### Dependence of the volume per atom of LiCl (rock salt) on pressure

We sought the pressure at which the volume per atom of LiCl (rock salt) reaches 14.5 Å³ within 0.2 Å³, using PBE calculations in the unnamed plane-wave code. Calculations are available only at the following settings: -2, -1, 0, 0.7, 1.5, 3, 5, 7.5 and 10 GPa.

The first run, at 0 GPa, gives 17.1 Å³. Because pressure lowers the volume per atom, a value that is too high indicates on which side the target lies. The next run was therefore made at 3 GPa and yielded 15.8 Å³. Drawing a straight line through the two most recent runs gives an estimate of about 6.00 GPa. The nearest setting available is 5 GPa, which yields 15.1 Å³. A straight line through the last two runs reaches the target at about 6.71 GPa. The nearest available setting, 7.5 GPa, gives 14.5 Å³. This lies within the tolerance of the target value, and the search therefore stops here.